Among 14 crystals that contain selenium, one is sought whose maximum zone-centre phonon frequency without LO shift equals 200.1 cm⁻¹ within 10.0 cm⁻¹. The candidates are calculated one after the other with MACE-MPA-0 in MACE. For each candidate, the volume per atom has already been calculated. The values are as follows.

```
candidate,structure,volume per atom (Å³)
Hg7Se5S2,R3m,29.9
NbBiSe4,Cmmm,28.7
CaHgSeO,P3m1,24.4
Ga2In2Te3Se,Fmm2,30.5
Mg4Se3S5,P1,22.4
Sr2YInSe5,Cmc2_1,28.4
Sb4Te5Se,Cm,33.4
BeAg2PbSe4,I-4,25.7
CaSeO4,P6_222,17.2
MgCu2GeSe2S2,C2,21.5
Zn5SeS4,R3m,20.9
TiPbSe3,Amm2,27.6
MgCdSe2,P3m1,28.7
SiSnSe4,Cmmm,25.0
```

The choice is guided by earlier results for crystals that contain selenium: where the volume per atom is larger, the maximum zone-centre phonon frequency without LO shift mostly takes a smaller value.

The first candidate is Zn5SeS4, whose maximum zone-centre phonon frequency without LO shift comes out as 312.2 cm⁻¹.

The result lies above the target. The next choice is therefore CaHgSeO, whose volume per atom of 24.4 Å³ is larger. Its result is 370.5 cm⁻¹.

For CaHgSeO, the result moved in the wrong direction, which shows that the volume per atom is not the sole guide. The search is continued. Since the value is too high, a candidate with a larger volume per atom is chosen, namely NbBiSe4 (28.7 Å³). The calculation gives 205.1 cm⁻¹.

This lies within the tolerance, and the crystal is accordingly the one sought.